At which pressure does the mean nearest-neighbour distance of Cd3BiAs2N (P-6m2) reach 2.469 Å, within 0.003 Å? We answer this with PBE calculations in SIESTA. Our setup supports runs at 0, 1.5, 3, 4.5 and 6 GPa only.

The first run, at 0 GPa, gives 2.506 Å. The current result is too high, and pressure usually brings the atoms closer together. The next run therefore uses 3 GPa and yields 2.469 Å. The target of 2.469 Å is met within the tolerance, so no further run is needed.